At what shear strain between [001] and [110] does the band gap of ZnBeGeSnP4 (I-4) equal 1.756 eV to within 0.005 eV? This is determined by HSE06@PBE calculations in GPAW. Crystal structures were relaxed beforehand with PBEsol. Calculations are available only at the following settings: 0, +0.75, +1.5 and +2.25 %.

Run 1: at 0 %, result 1.771 eV. With +0.75 %, the next run gives 1.755 eV. This setting was chosen because the first run, made at the outermost available setting, gave a value above the target, which leaves settings on one side only. With this result the target of 1.756 eV is reached within the tolerance, and the search stops.